To find the biaxial strain in the (010) plane that gives Mg2ZnCdS4 (Pm) a volume per atom of 22.459 Å³ (within 0.040 Å³), we ran a series of PBEsol calculations in VASP. Keep in mind that the calculations are available at 0, +0.75, +1.5 and +2.25 % and at no other settings.

Starting at +2.25 %, we obtain 22.755 Å³. The current value is too high, and stretching a crystal usually gives it more volume. This points to +1.5 % as the next setting. The run gives 22.563 Å³.

A linear estimate from the last two runs puts the target near +1.09 %. We run at +0.75 %, the closest available setting, and get 22.378 Å³. The target of 22.459 Å³ is bracketed by +0.75 % and +1.5 %, two neighbouring settings, and no available setting hits it within the tolerance. We report +0.75 % as the closest, at 22.378 Å³. Drawing a straight line between the two results gives a crossing at about +1.08 %.